Using rev-vdW-DF2 in VASP, we search for the pressure that gives GeSb2Te2S2 (R3m) a lattice parameter c of 36.69 Å, within 0.09 Å. The choice is limited to 0, 2, 4 and 6 GPa, because runs were possible only at these settings.

A first run at 0 GPa results in 38.53 Å. Up to this point the value was too high. It is known that pressure usually shortens the lattice parameters, so the search moved to 2 GPa and obtained 37.62 Å.

A straight line through the last two runs reaches the target at about 4.0 GPa. The nearest available setting is 4 GPa, which gives 37.05 Å. From a straight line through the last two runs, the target should be reached near 5.3 GPa. The run at 6 GPa, the nearest available setting, gives 36.70 Å. This is within the tolerance, so the search ended after four runs.